**Searching crystals of space group Pmmn for a target formation energy**

Here 13 crystals of space group Pmmn are searched for a formation energy of −0.48 eV/atom, within 0.02 eV/atom, with one candidate at a time calculated by PBE in VASP 6.6.1.

Earlier calculations provide the mean nearest-neighbour distance for every candidate, as collected in the following table.

| candidate | mean nearest-neighbour distance (Å) |
|---|---|
| CdPbTeS | 2.898 |
| TiNi2Ge | 2.505 |
| TiTaSiGe | 2.579 |
| Pt4SiGe | 2.431 |
| Ni3Sn | 2.563 |
| Pd4SiGe | 2.497 |
| Ni3Mo | 2.509 |
| Cu3Ge | 2.609 |
| ScBO3 | 1.484 |
| Cu2BrF | 2.332 |
| ZnPbTeS | 2.701 |
| Ni4SiGe | 2.358 |
| Cu3Sn | 2.642 |

Among crystals of space group Pmmn, a larger mean nearest-neighbour distance has mostly gone with a higher formation energy in earlier results, and this guides the search.

The search starts with ZnPbTeS, which gives −0.33 eV/atom. Since the result is too high, the next candidate has a smaller mean nearest-neighbour distance. This is Cu3Sn, at 2.642 Å, and it gives 0.01 eV/atom. The result for Cu3Sn went the wrong way, which shows that the mean nearest-neighbour distance is not the only thing that counts. The search continues from here. With the result above the target, Pt4SiGe is chosen for its smaller mean nearest-neighbour distance of 2.431 Å. It gives −0.33 eV/atom. By a linear estimate from the last two results, the target corresponds to a mean nearest-neighbour distance of about 2.338 Å. The closest remaining candidate, Cu2BrF at 2.332 Å, gives −0.48 eV/atom. Since this is within the tolerance of the target value, this crystal is the one that was looked for, found after four runs.